### Mean nearest-neighbour distance of ZnO (wurtzite) as a function of share of O replaced by S

The question is this. At what share of O replaced by S does the mean nearest-neighbour distance of ZnO (wurtzite) reach 2.0020 Å, within 0.0090 Å? We answer it with HSE06 calculations in the unnamed code. We can only run the calculations at 0, 12.5, 50, 75 and 100 %.

Run one, at 0 %, returns 1.9775 Å. The first setting was the outermost one available. Its value was too low. So the remaining choices all lie on one side. We try 50 % next and obtain 2.0795 Å. On a straight line through the last two results, the target lies at about 12 %. At 12.5 %, the nearest available setting, we get 2.0001 Å. That is close enough to 2.0020 Å. The search stops after three runs.